Searching crystals of space group Pmm2 for a target density

The aim was to find, among 10 crystals of space group Pmm2, a crystal whose density equals 3.964 g/cm³ to within 0.300 g/cm³. Each candidate was calculated in turn using PET-OMat-S in UPET 0.3.1.

The following table gives the known mean atomic mass of each candidate.

```json
[
  {"candidate": "Co7W", "mean atomic mass (u)": 74.55},
  {"candidate": "Co3Ag3Sn2", "mean atomic mass (u)": 92.23},
  {"candidate": "HfW2SiO10", "mean atomic mass (u)": 52.45},
  {"candidate": "FeCo2Pt", "mean atomic mass (u)": 92.20},
  {"candidate": "CrMoO6", "mean atomic mass (u)": 30.49},
  {"candidate": "Mn2CoNi4Pt", "mean atomic mass (u)": 74.83},
  {"candidate": "Ba3ZrTi2O9", "mean atomic mass (u)": 49.53},
  {"candidate": "V2SiSnH2", "mean atomic mass (u)": 41.78},
  {"candidate": "In2Ni3Cu3Sb2", "mean atomic mass (u)": 83.99},
  {"candidate": "Fe2Ni2PdPt3", "mean atomic mass (u)": 115.09}
]
```

Earlier data for crystals of space group Pmm2 suggest that the mean atomic mass and the density vary together: where the mean atomic mass is higher, the density is mostly higher as well. The choice of candidates followed this pattern. The search started with HfW2SiO10, yielding 6.751 g/cm³. To lower the value, a candidate with a lower mean atomic mass was selected. V2SiSnH2, with 41.78 u, gave 6.104 g/cm³. With the result above the target, the search moved to CrMoO6, whose mean atomic mass is lower at 30.49 u, and obtained 3.335 g/cm³. On the basis of the results obtained so far and the rule that guided the search, the sought crystal should have a mean atomic mass between 30.49 u and 41.78 u. None of the untried candidates falls within this range. The closest value found was that of CrMoO6, at 3.335 g/cm³.